We run VASP 6.6.1 with LDA on NaLaZr2O6 (Imm2) and change the biaxial strain in the (001) plane until the band gap lands on 3.44 eV, within 0.02 eV. The structures we start from come out of an earlier relaxation with PBEsol, not with the method used here. The settings we can actually compute are 0, +1.2, +2.4 and +3.6 %, and that is the full list.

We start at 0 % and get 3.74 eV. Starting at an end of the range, we get a value that is too high. That leaves one direction to search in. +2.4 % comes next and gives 3.58 eV.

Fitting a straight line to the last two results, we land at roughly +4.5 %. The closest setting is +3.6 %, and there we get 3.44 eV. This one lands close enough to 3.44 eV, inside the tolerance, and the search ends.